Candidates are calculated one after another until one has a minimum optical phonon frequency of 23.6 cm⁻¹, within 3.0 cm⁻¹. The pool holds 9 crystals that contain nitrogen. The method is PBE in the unnamed plane-wave code. Earlier calculations provide the bulk modulus for all candidates. The table gives them.

```
candidate   structure  bulk modulus (GPa)
YScInN3          P3m1               169.6
TiNb3N4          Imm2               296.2
ScAl3Ga2N6       P3m1               173.6
Ba6GaN5      P6_3/mcm                50.9
Al2InN3        Cmc2_1               168.1
In5AsN4          Imm2                98.2
YAlInN3          P3m1               175.9
Sc5In2N7         C2/m               186.5
YSc4GaN6           C2               185.1
```

This search draws on earlier results for crystals that contain nitrogen. In those, the minimum optical phonon frequency was mostly higher when the bulk modulus was higher. The next candidate is chosen accordingly.

For YSc4GaN6, the first candidate, the minimum optical phonon frequency is 58.5 cm⁻¹. This is above the target. The next candidate should have a lower bulk modulus. The choice is Al2InN3 (168.1 GPa), which gives 126.0 cm⁻¹. The calculation for Al2InN3 did not bring the target closer. Clearly the bulk modulus does not decide alone. The search continues. With the result above the target, Ba6GaN5 is chosen for its lower bulk modulus of 50.9 GPa. It gives 24.5 cm⁻¹. This crystal is the one that was looked for.